Finding the biaxial strain in the (0001) plane that gives Ga4SeS3 (P3m1) the wanted minimum direct gap

We want the biaxial strain in the (0001) plane at which Ga4SeS3 (P3m1) has a minimum direct gap of 1.724 eV, within 0.030 eV. The calculations for this are done with PBE+D3(BJ) in GPAW. The available settings are -2.4, -1.6, -0.8 and 0 %, and runs can only be done at these values.

We start at 0 % and get 1.334 eV. Here is what we know so far: the first run used the end of the range, and its value is too low. The remaining settings all lie on one side of it. Trying -1.6 % next, we get 1.720 eV. This result is within the tolerance, and we are done after two runs.